### Search for a wanted formation energy among crystals that contain aluminium

Which of 10 crystals that contain aluminium has a formation energy of -0.61 eV/atom, within 0.04 eV/atom? To answer this, the formation energy is calculated with PET-OMat-S in UPET for one candidate after another.

Previous calculations provide the mean nearest-neighbour distance for all candidates, summarised here.

| candidate | mean nearest-neighbour distance (Å) |
|---|---|
| Ti4AlCN4 (R3m) | 2.1130 |
| Ti4Ta2CrAlC4 (P-3m1) | 2.2492 |
| BaTaAl4Au4 (P4mm) | 2.6600 |
| Al2Ga6PN7 (Cm) | 1.9652 |
| Al7InN8 (P4/mmm) | 2.0039 |
| MnAlFeAs (P2_1) | 2.3737 |
| LiAl (Fd-3m) | 2.7447 |
| AlGaIn2N4 (Ama2) | 1.9745 |
| Al2CdS4 (I-4) | 2.3158 |
| Al5GaN6 (P31m) | 1.9063 |

Since earlier results for crystals that contain aluminium mostly pair a larger mean nearest-neighbour distance with a higher formation energy, the mean nearest-neighbour distance of each candidate serves as a guide to its formation energy.

1. The search begins with AlGaIn2N4. Its formation energy is -0.42 eV/atom.
2. That is too high. A candidate with a smaller mean nearest-neighbour distance is needed, so Al5GaN6 (1.9063 Å) comes next and gives -1.31 eV/atom.
3. A straight line through the last two results puts the target at a mean nearest-neighbour distance of about 1.9599 Å. Of the candidates left, Al2Ga6PN7 comes nearest, at 1.9652 Å, and it gives -0.61 eV/atom.

With this result, the search for a crystal near -0.61 eV/atom is complete.